For CrN (I4/mmm), the task is to find the pressure at which the maximum atomic spin moment comes to 1.990 μB, give or take 0.010 μB. The runs were done with PBE in Quantum ESPRESSO 7.5. One thing to be aware of is that the setting cannot be varied freely. Runs are possible at 0, 2.5, 5 and 10 GPa and at no other values.

At 0 GPa, the starting point, the result is 2.062 μB. Starting at an extreme setting has a useful consequence here: the value was too high, so every remaining candidate lies on the same side. The next run used 2.5 GPa and returned 2.039 μB.

A linear estimate from the last two runs suggests 7.8 GPa. I ran the nearest available setting, 10 GPa, and got 1.967 μB. Now the target is caught between 2.5 GPa and 10 GPa, so 5 GPa comes next. It gives 2.015 μB. Between 5 GPa and 10 GPa there is no setting left to try, and neither result is within the tolerance of the target. The target, 1.990 μB, lies between them. The nearest result is that of 10 GPa, 1.967 μB, and a linear interpolation puts the crossing at about 7.6 GPa.